Target: a formation energy of −2.6598 eV/atom, within 0.1000 eV/atom. Candidates: 12 crystals that contain barium. Method: OFR2 in VASP, one candidate at a time.

Earlier calculations give the volume per atom of every candidate. The values are listed below.

\begin{tabular}{lr}
\hline
candidate & volume per atom (Å³) \\
\hline
Ba2TiNbO6 (Fm-3m) & 13.077 \\
Ba2TaBiO6 (C2/m) & 15.560 \\
BaMgSi3 (I-4m2) & 21.954 \\
BaMgGa3 (I-4m2) & 22.855 \\
Ba2Al3InO8 (P3) & 15.675 \\
Ba2Al3FeO8 (P3) & 15.042 \\
Ba2NbAlO6 (Fm-3m) & 12.518 \\
Ba2HfTiO6 (Fm-3m) & 13.374 \\
BaMgAl3 (I-4m2) & 24.623 \\
Ba2ZrTiO6 (Fm-3m) & 13.556 \\
Ba2ScAl3O8 (P3) & 15.532 \\
BaW2O6 (C2/m) & 14.967 \\
\hline
\end{tabular}

In earlier results for crystals that contain barium, the volume per atom and the formation energy mostly rise together. A larger volume per atom points to a higher formation energy. This guides the search.

Candidate 1 is Ba2NbAlO6, with a result of −3.1005 eV/atom. Too low. We pick a candidate with a larger volume per atom, Ba2ZrTiO6 (13.556 Å³). The result is −3.3684 eV/atom. The result for Ba2ZrTiO6 moved away from the target, against the rule of thumb. So volume per atom is not all that counts. The search goes on. Since the value is too low, we pick a candidate with a larger volume per atom. That is Ba2TaBiO6, at 15.560 Å³, which yields −2.6550 eV/atom. The search is complete. This is the crystal it was looking for.